Using r2SCAN in VASP, we calculate the formation energy of 10 crystals that contain cadmium one by one until a value of −1.245 eV/atom, within 0.040 eV/atom, is found.

The mean nearest-neighbour distance of each candidate is known from earlier calculations and is listed in the following table.

| candidate | mean nearest-neighbour distance (Å) |
|---|---|
| Cd4Te3Se (I-42m) | 2.7379 |
| MgCd5As4 (P-42m) | 2.7272 |
| Cd2TeS (P4/mmm) | 2.8946 |
| Zn2CdHgTe4 (Cm) | 2.6977 |
| Cd4Te3S (Pm-3m) | 2.9759 |
| Mg3Cd2Se2S3 (R3m) | 2.4852 |
| Mg2CdSe2S (Cmc2_1) | 2.5038 |
| VCdO3 (Cmmm) | 1.8935 |
| Cd2PI (P3m1) | 2.6109 |
| Cs5Cd2As3 (I4/mmm) | 3.3783 |

For crystals that contain cadmium, earlier results indicate that the formation energy is mostly higher when the mean nearest-neighbour distance is larger. The search makes use of this.

1. The first candidate is Cd4Te3Se, with a formation energy of −0.605 eV/atom.
2. Since the result is too high, the next candidate should have a smaller mean nearest-neighbour distance. We choose Mg3Cd2Se2S3, with 2.4852 Å, and obtain −1.248 eV/atom.

With this result, the crystal sought has been found, after two runs in total.